**A worked example: screening aluminium-doped crystals that contain lead by substitution energy**

Among 11 aluminium-doped crystals that contain lead, we look for one whose substitution energy comes to 0.69 eV, allowing 0.10 eV either way. We calculate the substitution energy with PBEsol in VASP, one crystal at a time.

Before we begin, it helps to look at the distance to the site's neighbours of each candidate. The values come from earlier calculations and are shown below.

| candidate | crystal structure | defect | mean distance to neighbours (Å) |
|---|---|---|---|
| PbO2 | P4_2/mnm | Al-doped, cell of 24 atoms | 1.96 |
| Si3Pb | P-4m2 | Al-doped, cell of 32 atoms | 2.44 |
| Sn2PbC3 | P3m1 | Al-doped, cell of 24 atoms | 2.06 |
| Au2Pb | cubic Laves | Al-doped, cell of 24 atoms | 3.28 |
| Fe2SnPbO6 | R3 | Al-doped, cell of 40 atoms | 2.02 |
| Nb4Co4Sn3Pb | P-43m | Al-doped, cell of 24 atoms | 2.50 |
| Li2GePbS4 | I-42m | Al-doped, cell of 32 atoms | 2.24 |
| SiPbC2 | P-4m2 | Al-doped, cell of 32 atoms | 2.04 |
| ZnPd6Pb | P4/mmm | Al-doped, cell of 32 atoms | 2.73 |
| ZrTiPb2O6 | P4mm | Al-doped, cell of 30 atoms | 1.82 |
| Pb5Se4S | R-3m | Al-doped, cell of 30 atoms | 2.65 |

Earlier calculations on aluminium-doped crystals that contain lead show a trend that guides our choice: crystals of this kind with a larger distance to the site's neighbours mostly have a higher substitution energy.

To begin, we calculate Al-doped SiPbC2 and obtain a substitution energy of -2.52 eV. Too low, so next comes Al-doped ZnPd6Pb with a larger distance to the site's neighbours of 2.73 Å, giving -1.43 eV. Too low. So the next pick has a larger distance to the site's neighbours. Al-doped Au2Pb, with 3.28 Å, gives 0.63 eV. That is within the tolerance, which means we have found the crystal we wanted.